I wanted to know at which strain along [001] under uniaxial stress the maximum zone-centre phonon frequency without LO shift of TiSiO4 (Cmmm) reaches 842 cm⁻¹, within 1 cm⁻¹. I answered this with calculations using PBEsol in VASP. The answer has to come from runs at 0, +1.5, +3 and +4.5 %, as I cannot run at any other setting.

My first run was at 0 %, and the result is 849 cm⁻¹.
The first run was at an extreme setting and gave a value that was too high. Only settings on one side of it remain, so I continued with +3 %, which gives 842 cm⁻¹.
I accepted this value, since it lies within the tolerance, and made no further runs.